Finding the pressure at which Nb3Co2NiRu6 (Pmm2) has the desired volume per atom

Calculations with PET-OMat-S, run in UPET, are used to find the pressure that gives Nb3Co2NiRu6 (Pmm2) a volume per atom of 13.754 Å³ within 0.030 Å³. Only the settings 0, 4, 8 and 12 GPa are available for runs.

Starting at 0 GPa, the result is 13.998 Å³.
It is known that pressure lowers the volume per atom. With the current value too high, this points to 8 GPa as the next setting, which gives 13.562 Å³.
From a straight line through the last two points, about 4.5 GPa is expected to meet the target. The nearest setting is 4 GPa, and it gives 13.771 Å³.
This value meets the tolerance, and no further runs are needed.